## Search over share of Hg replaced by Mg for the wanted lattice parameter a of CdHgTeS (P3m1)

The question for CdHgTeS (P3m1) is at which share of Hg replaced by Mg its lattice parameter a reaches 4.3461 Å, within 0.0030 Å. We are answering it with r2SCAN calculations in VASP. Only 0, 16.7, 50, 83.3 and 100 % are open to us as settings for the runs.

First up is the run at 83.3 %, which gives 4.3602 Å.

Too high so far. To see which way the value moves, we ran a second point at 50 % and got 4.3745 Å.

Wrong direction. Switching to the other side, at 100 %, we get 4.3478 Å.

This is close enough to the target of 4.3461 Å, and we stop after three runs.